Using PBEsol in VASP, the strain along [11-20] under uniaxial stress is varied until the mean nearest-neighbour distance of Ba3Ag2 (R-3) lies within 0.0006 Å of 3.2283 Å. Only the settings -2, -1, 0, +1 and +2 % were available for the runs.

Starting at +2 %, the calculation gives 3.2229 Å. Starting at the edge of the range produced a result that was too low. The search therefore continues on the one remaining side with +1 %, for which the calculation gives 3.2284 Å. With this value inside the tolerance, the search stops after two runs.